At which pressure does the mean nearest-neighbour distance of ZnSe (zinc blende) come to 2.442 Å, within 0.001 Å? The search answers this with Stillinger-Weber calculations in LAMMPS. Calculations are available only at 0, 0.5, 1 and 2 GPa.

The first run is at 2 GPa. It gives 2.430 Å. A result that is too low calls for a change of setting. The change is chosen because pressure usually brings the atoms closer together. 1 GPa is taken next. It yields 2.442 Å. This is within the tolerance. The search ends here.